The aim here is a volume per atom of 19.84 Å³ for WMoSe4 (P-6m2), to within 0.03 Å³, by adjusting the biaxial strain in the (0001) plane. Each trial is a calculation with LDA in GPAW 26.7.0. Only the following settings can be computed: -0.75, 0, +0.75 and +1.5 %.

The first run, at -0.75 %, gives 19.17 Å³. It is known that stretching a crystal usually gives it more volume. Because the result obtained so far is too low, the next run uses 0 %, and it yields 19.39 Å³.

Drawing a straight line through the two most recent results points to about +1.53 %. We take the closest setting, +1.5 %, and get 19.83 Å³. With this, the target of 19.84 Å³ is met within the tolerance, and no further runs are needed.